Which crystal should we pick? The candidates are 13 crystals that contain molybdenum. The goal is a volume per atom of 14.99 Å³, within 0.20 Å³. We compute the volume per atom of each candidate separately, with r2SCAN in the unnamed plane-wave code. Below is the known mean atomic mass of each candidate.

```
candidate     structure  mean atomic mass (u)
MoP             WC type                  63.5
ZrMoN2            P-6m2                  53.8
HfMo2       cubic Laves                 123.5
Ti3Al2Mo          P-3m1                  48.9
V2Mo             I4/mmm                  65.9
VMoN2             P-6m2                  43.7
Pd2Mo              Immm                 102.9
Nb5MoN6           P-31m                  53.7
NbMo3CN3           P3m1                  54.3
RuMo              P-3m1                  98.5
NbMoN2            P-31m                  54.2
TiTaMo2Si4         Pmm2                  66.6
TaMoN2            P-6m2                  76.2
```

We can use a trend seen in crystals that contain molybdenum. Those with a higher mean atomic mass mostly have a larger volume per atom.

First up: RuMo. We get a volume per atom of 14.69 Å³.

Since the value is too low, a crystal with a higher mean atomic mass is chosen next. This is Pd2Mo, with 102.9 u, and it gives 14.80 Å³.

The search ends here. Pd2Mo comes out at 14.80 Å³, which meets the target of 14.99 Å³.